## Searching point defects in crystals that contain sulfur for a target change in volume per atom

The aim is a change in volume per atom of 0.599 %, within 0.100 %, among 11 point defects in crystals that contain sulfur. Each candidate gets its own PBE+D3(BJ) calculation in GPAW 26.7.0. Previous calculations give these distances to the site's neighbours for the candidates.

```
candidate	crystal structure	defect	mean distance to neighbours (Å)
GaS	P6_3/mmc	Sn-doped, +1% biaxial strain in the (0001) plane, cell of 32 atoms	2.588
VMoSe3S	P3m1	8.33% P, −1% biaxial strain in the (0001) plane	2.403
Ga2SeS	P-6m2	Sb-doped, cell of 32 atoms	2.644
TaNbSe2S2	P3m1	25% Br	2.648
W3MoSe3S5	Cm	Bi-doped, cell of 24 atoms	2.861
W4Se5S3	P3m1	Ta-doped, cell of 36 atoms	2.555
ZrHfSeS3	P3m1	I-doped, cell of 24 atoms	2.944
Sn2SeS3	P3m1	16.7% I	3.096
TiS2	CdI2 type	Ta-doped, cell of 27 atoms	2.439
NbWSeS3	P3m1	16.7% Br	2.663
ReSeS	P-1	25% Cl	2.604
```

Earlier results for point defects in crystals that contain sulfur show that those with a larger distance to the site's neighbours mostly have a larger change in volume per atom. This guides the choice among the candidates. A first calculation on Ta-doped W4Se5S3 returns 0.412 %. Too low. Next is ReSeS with 25% Cl, which has a larger distance to the site's neighbours (2.604 Å), giving 1.823 %. The two most recent results, joined by a straight line, point to a distance to the site's neighbours of roughly 2.561 Å. Sn-doped GaS, with 2.588 Å, is the nearest remaining candidate, and its calculation gave 0.555 %. That matches the target within tolerance, and the search ends with this crystal.